# Dependence of the effective electron mass of TiO2 (Pbca) on biaxial strain in the (001) plane

This section determines the biaxial strain in the (001) plane at which the effective electron mass of TiO2 (Pbca) equals 1.72 mₑ to within 0.01 mₑ, using LAK calculations in VASP. All values refer to crystal structures that had been relaxed with PBEsol in an earlier step. The available runs are restricted to -0.5, 0, +0.5 and +1 %, and no intermediate settings can be computed.

The search begins at 0 %, where the value is 1.60 mₑ. The value falls short of the target. Since one run does not indicate the direction of change, a second calculation is made at +0.5 %. It gives 1.65 mₑ. The straight line through the two most recent results meets the target at roughly +1.20 %. At +1 %, the nearest setting that can be used, the calculation gives 1.73 mₑ. The target, 1.72 mₑ, is thus reached within the tolerance after three runs.

All runs discussed in this section are summarised in the table below, in the order of execution.

```
strain (%),electron mass (mₑ)
0,1.60
0.5,1.65
1,1.73
```